We are looking among 12 crystals that contain potassium for one with a band gap of 0.41 eV, to within 0.10 eV. Each candidate is calculated separately with r2SCAN+rVV10 in VASP. Before these calculations, all structures had been relaxed with PBE. Each candidate's mean atomic mass is known in advance and given below.

| candidate | structure | mean atomic mass (u) |
|---|---|---|
| KHf2BiO6 | Pmm2 | 70 |
| KSn2BiO6 | Amm2 | 58 |
| K2Hg3Ge2S8 | C2 | 72 |
| K2TaNbO6 | R3m | 45 |
| K2TeBr6 | Fm-3m | 76 |
| KTi2BiO6 | Pmm2 | 44 |
| K2SnBr6 | Fm-3m | 75 |
| RbKAu2 | Heusler | 130 |
| CsK3Ag2BiSb | Pm | 100 |
| KNa2SbI6 | P4/m | 97 |
| KFe2Hg9 | P6/mmm | 163 |
| K4Ag2BiSb | Amm2 | 88 |

Earlier results tell us that for crystals that contain potassium, the band gap is mostly smaller when the mean atomic mass is higher. That guides the choice here.

First up is K2TeBr6, with a result of 2.15 eV. To bring the value down we choose a higher mean atomic mass: RbKAu2 has 130 u and gives 0.39 eV. That is close enough to 0.41 eV, and this crystal is the one we were after.